This section searches 14 crystals of four elements for one whose effective hole mass is 0.820 mₑ, within 0.030 mₑ. Each candidate is calculated separately with PBE in FLEUR MaX-R8.1.

The table below lists the band gap of each candidate as obtained in earlier calculations.

```json
[
  {"candidate": "YSc2InN4", "structure": "P4mm", "band gap (eV)": 0.44},
  {"candidate": "HfInN2F", "structure": "P-6m2", "band gap (eV)": 0.58},
  {"candidate": "Sr2InAgO4", "structure": "P4/mmm", "band gap (eV)": 1.17},
  {"candidate": "Tl12Br8NF", "structure": "P4/m", "band gap (eV)": 1.05},
  {"candidate": "Sc8AlInN10", "structure": "R-3m", "band gap (eV)": 0.33},
  {"candidate": "Na2YAuCl6", "structure": "Fm-3m", "band gap (eV)": 1.86},
  {"candidate": "MgZnSeS", "structure": "Pmm2", "band gap (eV)": 1.98},
  {"candidate": "LaLuSc2O6", "structure": "R32", "band gap (eV)": 3.79},
  {"candidate": "ZnSnTeSe", "structure": "P3m1", "band gap (eV)": 0.43},
  {"candidate": "SrCaTeS", "structure": "R3m", "band gap (eV)": 1.56},
  {"candidate": "CaSc2SnO6", "structure": "R-3", "band gap (eV)": 3.80},
  {"candidate": "Al2GaSbAs2", "structure": "I-4m2", "band gap (eV)": 0.75},
  {"candidate": "NaCaIn3P4", "structure": "P-43m", "band gap (eV)": 0.51},
  {"candidate": "YSc2GaN4", "structure": "P4/mmm", "band gap (eV)": 0.31}
]
```

The choice was guided by a trend found in earlier results for crystals of four elements: where the band gap is larger, the effective hole mass is mostly larger as well.

Starting with YSc2GaN4, the calculated value is 0.341 mₑ. Since the result is too low, Sr2InAgO4 is chosen next for its larger band gap of 1.17 eV. Its calculated value is 0.649 mₑ. A straight line through the last two results puts the target at a band gap of about 1.65 eV. Of the remaining candidates, SrCaTeS comes nearest, with 1.56 eV, and gives 0.419 mₑ. The result for SrCaTeS moved away from the target, contrary to the rule of thumb, so the band gap does not alone determine the outcome. The search continues. To raise the result, a candidate with a larger band gap is selected: MgZnSeS (1.98 eV), giving 0.445 mₑ. This result is too low, so a crystal with a larger band gap is taken next: LaLuSc2O6, with 3.79 eV. It gives 0.830 mₑ. Its value lies within the tolerance, and it is thus the crystal sought.